Screening crystals that contain sodium for a given band gap

Target: band gap = 1.053 eV ± 0.200 eV. Candidates: 10 crystals that contain sodium. Method: PBE in GPAW 26.7.0, one candidate per run. Before the calculations reported here, each structure was relaxed using PBEsol.

Values of mean atomic mass, already known for all candidates, are as follows.

| candidate | structure | mean atomic mass (u) |
|---|---|---|
| NaPF6 | Fm-3m | 21 |
| Na2SO4 | Fddd | 20 |
| NaTaO3 | P4/mbm | 50 |
| Na2NbNO6 | R32 | 25 |
| NaVS2 | R-3m | 35 |
| Ba6NaLiN2 | P-6m2 | 88 |
| NaLiGe4N6 | Cm | 34 |
| Na2ZnSnO4 | C222_1 | 37 |
| NaCoO2 | R-3m | 28 |
| NaNbO3 | P4/mbm | 33 |

Among crystals that contain sodium, a higher mean atomic mass has in earlier results mostly gone with a smaller band gap. The choice of candidates follows this rule.

The first run, on NaVS2, yields 0.000 eV.

The value is below the target, which calls for a lower mean atomic mass. Na2NbNO6, at 25 u, gives 1.925 eV.

A linear estimate gives about 30 u for the mean atomic mass required. Among the candidates not yet calculated, NaCoO2 is closest at 28 u. Its result is 0.973 eV.

This is the crystal sought. The search is complete after three runs.